This experiment searches 11 crystals that contain zinc for a volume per atom of 11.1 Å³, with a tolerance of 0.4 Å³. The volume per atom of each candidate is obtained separately with PBEsol in VASP.

The candidates with their known mean atomic mass are as follows.

```
candidate       structure  mean atomic mass (u)
ZnSnTe2            P4/mmm                 109.8
ZnCdO2             Pmn2_1                  52.4
MgZnSn4O10           Amm2                  45.3
ZnSnN2                R3m                  53.0
La2ZnPbO6          P4/mmm                  64.6
ZnCu2GeS4              P1                  49.2
Sc3Zn          Cu3Au type                  50.1
MgZnO2               P4mm                  30.4
Zn3Sn2Se4S             Cm                  78.2
Zn3Ga3SbAs2S3          Cm                  64.4
Zn5TeSe2S2           I4mm                  67.7
```

The choice is guided by earlier results for crystals that contain zinc: in most of them, a higher mean atomic mass is accompanied by a larger volume per atom.

1. First to be calculated is Sc3Zn, with 20.4 Å³.
2. Since the value lies above the target, MgZnO2 is chosen for its lower mean atomic mass of 30.4 u. Its result is 9.6 Å³.
3. The result falls short of the target. The next candidate therefore has a higher mean atomic mass: MgZnSn4O10 (45.3 u), which gives 13.1 Å³.

No crystal was found to meet the target of 11.1 Å³. According to the rule governing the search and the values obtained so far, the required mean atomic mass lies between 30.4 u and 45.3 u, and none of the untried candidates lies within that span. Closest recorded value: 9.6 Å³, for MgZnO2.